**Among crystals of space group I4/mcm, a crystal with a given c-axis thermal expansion coefficient at 300 K**

Here 9 crystals of space group I4/mcm are searched for a c-axis thermal expansion coefficient at 300 K of 9.19 ×10⁻⁶/K, within 0.40 ×10⁻⁶/K, with one candidate at a time calculated by PBEsol in VASP 6.6.1.

For each candidate, earlier calculations give the bulk modulus shown in the table.

```
candidate	bulk modulus (GPa)
Hf2Ge	145
KInSe2	23
Al2Cu	109
KHF2	29
Hf2Si	151
KInTe2	19
BaZrO3	157
CsInSe2	21
RbInTe2	18
```

Earlier results for crystals of space group I4/mcm show that those with a higher bulk modulus mostly have a smaller c-axis thermal expansion coefficient at 300 K, which guides the choice among these candidates.

The first candidate is CsInSe2, and its c-axis thermal expansion coefficient at 300 K comes out as 12.60 ×10⁻⁶/K.

With the result above the target, KHF2 is chosen for its higher bulk modulus of 29 GPa. It gives 62.06 ×10⁻⁶/K.

Contrary to the rule of thumb, KHF2 moved the result away from the target. The bulk modulus therefore does not decide everything, and the search continues. Next, because the value is too high, comes BaZrO3, whose bulk modulus of 157 GPa is higher. Its result is -2.75 ×10⁻⁶/K.

By a linear estimate from the last two results, the target corresponds to a bulk modulus of about 133 GPa. The closest remaining candidate, Hf2Ge at 145 GPa, gives 9.38 ×10⁻⁶/K.

Since this is within the tolerance of the target value, this crystal is the one that was looked for, found after four runs.